At which biaxial strain in the (001) plane does the density of Si2N2O (Cmc2_1) reach 2.755 g/cm³, within 0.009 g/cm³? To answer this, calculations with PBEsol in the unnamed plane-wave code are run at several settings. The calculations, however, can only be carried out at 0, +1, +2 and +3 %, and at no other settings.

The first run, at +3 %, gives 2.648 g/cm³. The result up to this point is too low. It is known that stretching a crystal usually lowers its density, so the setting has to be shifted accordingly, and with +1 % the calculation gives 2.732 g/cm³. A straight line through the last two runs reaches the target at about +0.5 %. The nearest available setting is 0 %, and there the result is 2.779 g/cm³. The search ends without a suitable setting. The results for the neighbouring settings 0 % and +1 % lie on either side of the target of 2.755 g/cm³, but neither falls within the tolerance. The closer of the two is +1 %, with 2.732 g/cm³, and a straight line between the two results would reach the target at about +0.5 %.